Using PBE in VASP, we searched for the biaxial strain in the (001) plane at which the volume per atom of CoIr2Ru (C2/m) equalled 13.36 Å³ within 0.03 Å³. Calculations were limited to the settings -1.6, -0.8, 0, +0.8 and +1.6 %.

Starting at 0 %, we found 13.51 Å³. At this stage the value was too high. It is known that stretching a crystal usually gives it more volume. The search therefore continued with -0.8 %, and the result was 13.37 Å³. The result was close enough to 13.36 Å³, within the tolerance, and the search stopped here.